# Locating a crystal with a given mean nearest-neighbour distance among crystals of two elements

A mean nearest-neighbour distance of 1.968 Å is wanted, within 0.040 Å. The candidates are 15 crystals of two elements. Each is calculated in turn, with r2SCAN in GPAW.

For each candidate, the mean atomic mass is known in advance. The values are as follows.

| candidate | structure | mean atomic mass (u) |
|---|---|---|
| BaSi2 | CdI2 type | 64.5 |
| Ag12W | Im-3 | 113.7 |
| ScAs | rock salt | 59.9 |
| ZnTe | wurtzite | 96.5 |
| AlF3 | R-3c | 21.0 |
| CuAu3 | Cu3Au type | 163.6 |
| LiPt | CsCl type | 101.0 |
| Ca2C | antifluorite | 30.7 |
| AlB2 | P6/mmm | 16.2 |
| CaSi | Cmcm | 34.1 |
| AgC | P6_3/mmc | 59.9 |
| Al5Mo3 | P4/mmm | 52.8 |
| GeC5 | P3m1 | 22.1 |
| InAg3 | P-3m1 | 109.6 |
| MnRu | CsCl type | 78.0 |

Earlier results are available for crystals of two elements. They show that those with a higher mean atomic mass mostly have a larger mean nearest-neighbour distance, and the candidates are chosen accordingly.

The search begins with CuAu3. It gives 2.851 Å. Too high a value is found. Next comes MnRu, whose mean atomic mass is lower, at 78.0 u. The result is 2.600 Å. The value is too high. The next candidate, AlB2, has a lower mean atomic mass (16.2 u). For it, 1.946 Å is obtained. This crystal meets the requirement. The search is finished after three runs.